## Searching crystals that contain copper for a target maximum zone-centre phonon frequency without LO shift

Which of these 11 crystals that contain copper reaches a maximum zone-centre phonon frequency without LO shift of 213.2 cm⁻¹, to within 20.0 cm⁻¹? To find out, we run PET-MAD-S 1.6 calculations in UPET 0.3.1, one crystal after another.

For reference, the candidates and their mean nearest-neighbour distances from earlier calculations are:

```json
[
  {"candidate": "CuPbPF (P4/mmm)", "mean nearest-neighbour distance (Å)": 2.278},
  {"candidate": "Cu6SnPb (Pmm2)", "mean nearest-neighbour distance (Å)": 2.594},
  {"candidate": "RbGaCuAs2 (P-4m2)", "mean nearest-neighbour distance (Å)": 2.677},
  {"candidate": "CuAuGe2 (P-3m1)", "mean nearest-neighbour distance (Å)": 2.539},
  {"candidate": "CuAsS2 (Pnma)", "mean nearest-neighbour distance (Å)": 2.240},
  {"candidate": "LiInCuS3 (Imm2)", "mean nearest-neighbour distance (Å)": 2.357},
  {"candidate": "Li4CuF5 (R-3m)", "mean nearest-neighbour distance (Å)": 2.024},
  {"candidate": "Cu2SeC2SN2 (Pm)", "mean nearest-neighbour distance (Å)": 1.491},
  {"candidate": "Cu2GeBiP (P4mm)", "mean nearest-neighbour distance (Å)": 2.538},
  {"candidate": "Ga2CuAuS4 (I-4)", "mean nearest-neighbour distance (Å)": 2.320},
  {"candidate": "AlGaCu (Fmmm)", "mean nearest-neighbour distance (Å)": 2.527}
]
```

For crystals that contain copper, earlier calculations suggest that as mean nearest-neighbour distance rises, maximum zone-centre phonon frequency without LO shift tends to fall. The choice of the next candidate follows this trend.

We start with Ga2CuAuS4, which gives 356.4 cm⁻¹. We need to come down, so we try LiInCuS3, whose mean nearest-neighbour distance of 2.357 Å is larger. The calculation gives 384.9 cm⁻¹. For LiInCuS3, the value went the wrong way despite the rule of thumb. The mean nearest-neighbour distance does not tell the whole story. We need to come down, so we try AlGaCu, whose mean nearest-neighbour distance of 2.527 Å is larger. The calculation gives 312.4 cm⁻¹. The result is above the target. Next is Cu6SnPb, whose mean nearest-neighbour distance is larger at 2.594 Å, and it comes out at 208.3 cm⁻¹. The result lies within the tolerance, which makes this crystal the answer.